### Searching crystals that contain aluminium for a wanted minimum direct gap

Which of 9 crystals that contain aluminium has a minimum direct gap of 1.09 eV, within 0.09 eV? I calculated the minimum direct gap for one candidate at a time, using rev-vdW-DF2 in Quantum ESPRESSO. The crystal structures had been relaxed with PBE before these calculations.

The candidates and their known mean atomic masses are as follows.

```
candidate	mean atomic mass (u)
Al3InP4 (P-43m)	40
AlGaCu2O4 (P-3m1)	36
Sr2TaAlO6 (Fm-3m)	48
Al3InSb4 (P-43m)	85
Al3InAs4 (P-43m)	62
Ga3AlN4 (P3m1)	37
Al3InN4 (P-43m)	31
AlIn2SbP2 (I-4m2)	73
LuAlO3 (P3m1)	50
```

In earlier results for crystals that contain aluminium, the minimum direct gap was mostly smaller where the mean atomic mass was higher. I took this as the guide for the search.

LuAlO3 comes first. The calculation gives 3.07 eV. Too high. I moved to a higher mean atomic mass with Al3InSb4 (85 u), which gives 0.74 eV. The value is too low, so a lower mean atomic mass is needed. AlIn2SbP2, at 73 u, gives 0.15 eV. Against the rule of thumb, AlIn2SbP2 moved the value away from the target. The mean atomic mass evidently does not decide alone. I continued from there. Since the value is too low, the next choice is Al3InAs4, whose mean atomic mass is lower at 62 u. The result is 1.13 eV. So this crystal is the one that was wanted, and no further candidates need to be checked.